Using LDA in CP2K 2026.2, we calculate the formation energy of 11 crystals that contain indium one after another until one reaches -0.88 eV/atom within 0.03 eV/atom. Earlier calculations provide the mean nearest-neighbour distance for every candidate, as the following table shows.

| candidate | structure | mean nearest-neighbour distance (Å) |
|---|---|---|
| ScInN2 | P4/mmm | 2.2617 |
| AlIn2Sb3 | I-4m2 | 2.7242 |
| AlInTeSe | Pm | 2.5453 |
| Ga3In3Sb2As4 | Cm | 2.5227 |
| In6As3P2N | P3m1 | 2.4660 |
| In4Sb3As | R3m | 2.7284 |
| Ga2In3P5 | R3m | 2.4135 |
| Ga3InP4 | R3m | 2.3566 |
| AlGaIn2AsN3 | Amm2 | 2.0486 |
| AlInB2N4 | Cm | 1.6034 |
| Al3Ga2InSb4P2 | C2 | 2.5190 |

For crystals that contain indium, earlier results link a larger mean nearest-neighbour distance to a higher formation energy in most cases, which directs the search.

1. We start with Ga3In3Sb2As4, whose formation energy comes out at -0.18 eV/atom.
2. Since the result is too high, the next candidate has a smaller mean nearest-neighbour distance. For AlGaIn2AsN3 (2.0486 Å), we obtain -0.29 eV/atom.
3. Being above the target, this points to a crystal with a smaller mean nearest-neighbour distance, and AlInB2N4, at 1.6034 Å, yields -0.86 eV/atom.

This crystal is the one sought, and the search ends.